### Selection from crystals of space group P4mm by net spin moment per atom

From 13 crystals of space group P4mm, a crystal with a net spin moment per atom of 0.7 μB, within 0.1 μB, is to be found. Candidates are calculated singly with LDA in SIESTA. All structures had been relaxed with PBE before the values were calculated. The table below lists the density of states near the Fermi level of every candidate, as obtained in earlier calculations.

| candidate | DOS within 0.2 eV of the Fermi level (states/eV per atom) |
|---|---|
| Zr2TiVN4 | 0.6 |
| Co2Cu4PdPt | 0.8 |
| Mn2Fe3Ni4Pt | 0.9 |
| Zr2VMoN4 | 0.7 |
| MnPdPt2 | 1.2 |
| Fe2Co3Cu3 | 0.8 |
| CoNi2Cu | 1.1 |
| MnNi2Pd | 1.3 |
| CoCu2Ag3 | 0.8 |
| BaYFeCuO5 | 0.2 |
| Ni2PdPt | 1.6 |
| Co2NiCu4Pt | 0.8 |
| MnAl4CoNi4 | 0.5 |

The choice is guided by a trend seen in earlier results for crystals of space group P4mm: the density of states near the Fermi level and the net spin moment per atom mostly rise together.

1. For Zr2VMoN4, the first candidate, the net spin moment per atom comes out as 0.1 μB.
2. The result is too low. CoNi2Cu, whose density of states near the Fermi level is higher at 1.1 states/eV per atom, follows and gives 0.7 μB.

This matches 0.7 μB within the tolerance, so the search is concluded with this crystal.